The task is to find the biaxial strain in the (001) plane at which Sr2MgCd3Bi2Sb2 (Cm) has a mean nearest-neighbour distance of 3.0209 Å, within 0.0010 Å. The runs use MACE-MPA-0 in MACE. Only the following settings are available: -1.6, -0.8, 0, +0.8 and +1.6 %.

The search begins at 0 %, with a result of 3.0287 Å. Because stretching a crystal usually moves its atoms apart and the current value is too high, the next setting to try is -1.6 %. This yields 3.0177 Å. Draw a straight line through the last two results. It meets the target at roughly -1.13 %. Next run: -0.8 %, giving 3.0231 Å. The target of 3.0209 Å sits between two neighbouring settings, -1.6 % and -0.8 %. Neither result is within the tolerance. The best available choice is -0.8 %, which gives 3.0231 Å. A linear estimate places the target at about -1.13 %.